The target for AlB5N6 (P3m1) is a band gap of 3.305 eV, within 0.020 eV. The setting to find is the strain along [1-100] under uniaxial stress, and PBE calculations in VASP are used for it. Calculations can be done at -2, -1, 0, +1 and +2 % and at no other setting.

The search begins at +2 %, with a result of 3.397 eV.

We started at the end of the range, and the result came out too high. That leaves settings on one side only. Next is +1 %, which gives 3.350 eV.

A straight line through the last two runs reaches the target at about 0.0 %. The nearest available setting is 0 %, which gives 3.304 eV.

That is within the tolerance, so the search stops here.